## Setting the band gap of MgZrTiO5 (Cmc2_1) by way of the pressure

At which pressure does the band gap of MgZrTiO5 (Cmc2_1) reach 3.371 eV, within 0.005 eV? Calculations with optB88-vdW in CP2K should answer this. Relaxation of the structures was done separately, with r2SCAN. Keep in mind that runs are restricted to 0, 2, 4 and 8 GPa.

We start at 0 GPa and get 3.331 eV. Too low on the first run, at the edge of the range. Only one direction is left to search. With 2 GPa, the result is 3.368 eV. Good enough. The search is finished.